# Choosing the biaxial strain in the (010) plane that gives NbW3Se8 (Pmm2) a target volume per atom

We search for the biaxial strain in the (010) plane that gives NbW3Se8 (Pmm2) a volume per atom of 19.8 Å³ within 0.1 Å³. The volume per atom is calculated with PBE+D3(BJ) in VASP 6.6.1. Only the settings -3, -2, -1 and 0 % are available for calculation.

Starting at 0 %, the result is 20.1 Å³.

The last result was too high. The relevant physical fact is that stretching a crystal usually gives it more volume. Accordingly, −2 % was chosen next. This run gave 19.5 Å³.

Drawing a straight line through the last two runs gives about −1.0 %. At −1 %, the nearest available setting, the result is 19.8 Å³.

The deviation from 19.8 Å³ is within the tolerance. In total, the search took three runs.